For InN (wurtzite), the biaxial strain in the (0001) plane is varied until the elastic constant C33 is 235 GPa within 6 GPa. All runs use PBEsol in Quantum ESPRESSO 7.5. Calculations can be run at -3, -1.5, 0, +1.5 and +3 % only.

The first run, at 0 %, gives 223 GPa. The result lies below the target, and a single run gives no direction. The run at +3 % gives 171 GPa. Wrong direction. The next run, at −1.5 % on the other side, gives 251 GPa. The search ends without a match. The results for −1.5 % and 0 %, which are neighbours, bracket 235 GPa, yet both fall outside the tolerance. The closest is 0 % at 223 GPa, and linear interpolation puts the target near −0.6 %.

All runs described above are listed below in the order in which they were made.

| strain (%) | C33 (GPa) |
|---|---|
| 0 | 223 |
| 3 | 171 |
| −1.5 | 251 |